This page records a search for the share of C replaced by P at which the lattice parameter a of WSiC2 (R3m) comes to 3.0814 Å, with a tolerance of 0.0040 Å. All runs use SevenNet-l3i5 in SevenNet. The set of possible runs is fixed: 0, 7.14, 12.5 and 25 %.

The search begins with a run at 7.14 %, giving 3.0645 Å. This is below the target. With only one point, the direction is not yet clear, so we try 25 % next, which gives 3.1187 Å. A straight line through the last two runs reaches the target at about 12.7 %. The nearest available setting is 12.5 %, which gives 3.0796 Å. That is close enough to the target of 3.0814 Å, and the search stops after three runs.